The goal is a minimum direct gap of 3.331 eV for NaLuS2 (R-3m), within 0.004 eV. We vary the strain along [1-100] under uniaxial stress and calculate each setting with PBE in CP2K. The workflow accepts only 0, +1.5, +3 and +4.5 % as settings, so the answer has to come from this list.

The first run, at 0 %, gives 3.353 eV. We begin at the edge of the range and get a value that is too high. This leaves one direction open, so we continue with +1.5 % and obtain 3.329 eV. This lies within the tolerance, so the search stops here after two runs.